**Screening crystals that contain magnesium by minimum direct gap**

The question was which of 10 crystals that contain magnesium has a minimum direct gap of 2.32 eV, within 0.10 eV. The minimum direct gap had to be calculated with HSE06@PBE in GPAW for one candidate at a time. For the structures themselves, I relied on an earlier relaxation with r2SCAN+D3(BJ). Below is the mean atomic mass of every candidate, which did not need to be calculated:

```
candidate,structure,mean atomic mass (u)
MgSnO2,P4/nmm,44
MgCdH4O4,C2/m,20
MgCd2Cl6,P-31m,51
MgSnO2,P2_1/m,44
MgSnO2,P4mm,44
Li2MgHgF6,P4/mmm,35
MgZnI4,P2/m,100
Mg3Bi2S2Cl8,C2/m,56
Mg2H2O3,P-3m1,14
MgCd2SnO4,Amm2,54
```

Earlier results for crystals that contain magnesium show that those with a higher mean atomic mass mostly have a smaller minimum direct gap. I used this to guide the choice of candidates.

1. Starting with MgCdH4O4, I obtained a minimum direct gap of 4.75 eV.
2. Since this exceeds the target, I turned to a crystal with a higher mean atomic mass, namely MgCd2SnO4 (54 u), and obtained 1.16 eV.
3. Since this falls short of the target, I turned to a crystal with a lower mean atomic mass, namely MgSnO2 (P4/nmm) (44 u), and obtained 2.36 eV.

This is the crystal I was looking for, so the search ends here.